### Screening films with (111) faces by work function

Among 10 films with (111) faces, we look for one with a work function of 3.75 eV, to within 0.05 eV. Candidates are calculated one after another with PBE in the unnamed plane-wave code.

From earlier calculations, the candidates have the following mean nearest-neighbour distances:

| candidate | crystal structure | film | mean nearest-neighbour distance (Å) |
|---|---|---|---|
| Ni6PtGe(111) | – | 8 Å, Ge at the surface | 2.5281 |
| CoSi2(111) | fluorite | 6.2 Å | 2.2961 |
| Ag(111) | fcc | 14.4 Å | 2.9179 |
| LaPd3(111) | Cu3Au type | 4.9 Å | 2.8531 |
| YPb3(111) | Cu3Au type | 17.0 Å | 3.3243 |
| Co(111) | fcc | 4.1 Å | 2.3952 |
| Cs2MoCl6(111) | Fm-3m | 6.1 Å | 2.6726 |
| Mn3Ga2Fe3(111) | – | 8 Å, Mn at the surface | 2.5735 |
| Ta(111) | bcc | 22.0 Å | 2.8058 |
| Fe3Ge(111) | Cu3Au type | 6.3 Å | 2.5247 |

Earlier results hold a useful trend for films with (111) faces. Their work functions mostly fall as their mean nearest-neighbour distances rise, so a larger mean nearest-neighbour distance points to a smaller work function, and this guides the choice.

Starting with Ni6PtGe(111), the work function comes out as 4.90 eV. This is too high, so the next candidate has a larger mean nearest-neighbour distance: Ag(111), at 2.9179 Å. It gives 4.43 eV. The value exceeds the target. A crystal with a larger mean nearest-neighbour distance is next, YPb3(111) with 3.3243 Å, and it gives 3.73 eV. The match is within the tolerance, so the search over crystals is complete.